The target is a change in volume per atom of -2.682 % for Ni3Cu (Cu3Au type), within 0.100 %, and the setting to be found is the pressure. All runs use PBEsol in VASP. Only the settings 2, 4, 6 and 8 GPa can be used for the calculations.

The search begins at 2 GPa. The result is -0.920 %.

The starting setting sat at the edge of what is available, and the value it produced is too high. That leaves only settings on one side. Running 6 GPa next gives -2.621 %. This meets the tolerance, and no further runs are needed.